One at a time, 8 crystals of space group P4/nmm that contain oxygen are calculated with r2SCAN in GPAW until one reaches a minimum direct gap of 1.287 eV, within 0.200 eV.

From earlier calculations, the candidates have the following formation energies:

| candidate | formation energy (eV/atom) |
|---|---|
| YClO | −3.45 |
| ZrSO | −2.80 |
| WMoO6 | −2.18 |
| WO3 | −2.32 |
| KLaTiO4 | −3.25 |
| CuBiSeO | −0.72 |
| BaNaZrBiO6 | −2.41 |
| YOF | −4.22 |

The choice draws on earlier results for crystals of space group P4/nmm that contain oxygen: there, a higher formation energy usually comes with a smaller minimum direct gap.

The first run, on WO3, yields 0.935 eV. A lower formation energy should raise the result, so ZrSO (−2.80 eV/atom) follows and gives 1.196 eV. This crystal fits the target, and no further candidates are needed.